This memo tracks a search: for GaInP2 (P3m1), what biaxial strain in the (0001) plane brings the in-plane stress to 2.001 GPa within 0.200 GPa? Each run uses GFN1-xTB in tblite 0.8.0. We can run the calculations at -1.5, -0.75, +0.75 and +1.5 % and at no other settings.

At +0.75 %, the first result is 1.039 GPa. So far the result is too low. We know that more stretching needs more tensile stress, so that points to +1.5 % as the next setting. It gives 2.025 GPa. The search ends here, since this is within the tolerance. Total: two runs. An interpolation between the runs gives about +1.482 % as the setting for exactly 2.001 GPa.